Here 10 crystals that contain indium are checked one at a time for a band gap of 2.83 eV, to within 0.09 eV, using PBE in CP2K 2026.2. The geometries used here had been relaxed with PBEsol first. The candidates and their known mean atomic mass are as follows.

| candidate | structure | mean atomic mass (u) |
|---|---|---|
| AlGaIn3As5 | Cm | 82 |
| Sc2In2Te3Se3 | Imm2 | 94 |
| Al4InN5 | R-3m | 29 |
| Sc3Ga4InN8 | P1 | 40 |
| Sc4InN5 | I4/mmm | 36 |
| In3Ag3SnSb | Pmm2 | 114 |
| In6SbAs3P2 | P31m | 91 |
| ScAlIn2 | P4/mmm | 75 |
| InTlBrCl | P4mm | 109 |
| La2InNi2 | P4/mbm | 102 |

We can use a trend seen before in crystals that contain indium: a higher mean atomic mass mostly comes with a smaller band gap. It points to the next candidate. The search opens with Sc3Ga4InN8, whose band gap is 2.19 eV. That is below the target. A crystal with a lower mean atomic mass should help, so Al4InN5 (29 u) is next, giving 2.88 eV. This is the one. No further candidates are needed.